### Which of the crystals that contain gallium reaches a target formation energy

The question is which of 11 crystals that contain gallium has a formation energy of −2.761 eV/atom, within 0.080 eV/atom. To answer it, the formation energy is calculated with LDA in VASP, one candidate after the other.

Below, the mean nearest-neighbour distance of each candidate is given as found in earlier calculations.

| candidate | structure | mean nearest-neighbour distance (Å) |
|---|---|---|
| GaIn2P3 | I-4m2 | 2.4409 |
| AlGa4InN6 | Cm | 1.9271 |
| GaInB2Sb2P2 | P3m1 | 2.1606 |
| Al2Ga2InP5 | Imm2 | 2.3673 |
| GaInN2 | Cm | 1.9805 |
| Y2ScGaN4 | R-3m | 2.2585 |
| Ga5InP4 | R3m | 2.3532 |
| Al2Ga3In3Sb8 | Cm | 2.6673 |
| ScGa2PO7 | Cm | 1.7097 |
| Zn2AlGa2InO8 | Pm | 1.9226 |
| GaIn3Te4 | I422 | 2.9621 |

For crystals that contain gallium, earlier results suggest that the mean nearest-neighbour distance and the formation energy tend to rise together. Candidates with a larger mean nearest-neighbour distance are therefore expected to have a higher formation energy.

First in line is GaInB2Sb2P2, with a calculated value of 0.072 eV/atom.

Too high. A smaller mean nearest-neighbour distance should help, so Zn2AlGa2InO8 (1.9226 Å) comes next and yields −2.218 eV/atom.

The result lies above the target. The next candidate therefore has a smaller mean nearest-neighbour distance: ScGa2PO7, at 1.7097 Å, which gives −2.756 eV/atom.

After three runs, the answer is ScGa2PO7, whose value of −2.756 eV/atom agrees with the target of −2.761 eV/atom.